# Biaxial strain in the (11-20) plane needed to reach a target volume per atom in Al2Ga2Sb3As (R3m)

For Al2Ga2Sb3As (R3m), the question is which biaxial strain in the (11-20) plane gives a volume per atom of 28.095 Å³, within 0.020 Å³. Calculations with CHGNet 0.3.0, run in the chgnet package, are used to answer it. For this question, results exist at -0.5, 0, +0.5 and +1 % only.

Run one is made at 0 %. It gives 27.904 Å³. The value so far is too low. Since stretching a crystal usually gives it more volume, the next setting to try is +1 %, which gives 28.092 Å³. This meets the target within the tolerance, and the search stops after two runs.